Strain normal to the plane of Sc2Si2O7 (C2/m) as a function of biaxial strain in the (001) plane

At what biaxial strain in the (001) plane does the strain normal to the plane of Sc2Si2O7 (C2/m) reach 1.05 %, within 0.20 %? Calculations with rigid-ion Morse in LAMMPS 22 Jul 2025 answer this. Only a limited set of settings is available. It consists of -2, -1, +1 and +2 %.

We start at +1 %. The result is -0.92 %. Our value is too low. Because a crystal that is stretched in a plane usually gets thinner across it, the search moves toward -2 %. That run gives 1.91 %. Next comes a linear estimate. The last two runs point to about -1.1 %. At -1 %, the closest setting, the result is 0.95 %. It meets the tolerance. In total the search took three runs.